Candidates are taken from 12 crystals of space group R3m that contain nitrogen and calculated one by one with SIESTA at the PW91 level, until one has a formation energy within 0.0700 eV/atom of -1.5666 eV/atom. For each candidate, the volume per atom from earlier calculations is listed below.

| candidate | volume per atom (Å³) |
|---|---|
| ZnGeN2 | 12.1 |
| TiTaCN | 10.6 |
| Al2PN | 15.5 |
| TiWCN | 10.3 |
| In5Sb4N | 32.7 |
| Ga8SbP5N2 | 19.9 |
| Ti4MoCN4 | 9.8 |
| Ti4VCN4 | 9.5 |
| GaInAsN | 20.2 |
| TiNbCN | 10.6 |
| TiVCN | 9.4 |
| LaCuNCl | 23.8 |

Earlier results for crystals of space group R3m that contain nitrogen show that those with a larger volume per atom mostly have a higher formation energy. This guides the choice of candidates.

1. Candidate 1: TiTaCN, result -1.2814 eV/atom.
2. The value is too high. Ti4VCN4, whose volume per atom is smaller at 9.5 Å³, is calculated next and gives -1.7289 eV/atom.
3. The result falls short of the target. The next choice, TiWCN, has a larger volume per atom of 10.3 Å³ and gives -0.8420 eV/atom.
4. The result exceeds the target. The next choice, Ti4MoCN4, has a smaller volume per atom of 9.8 Å³ and gives -1.5954 eV/atom.

This crystal is the one that was looked for.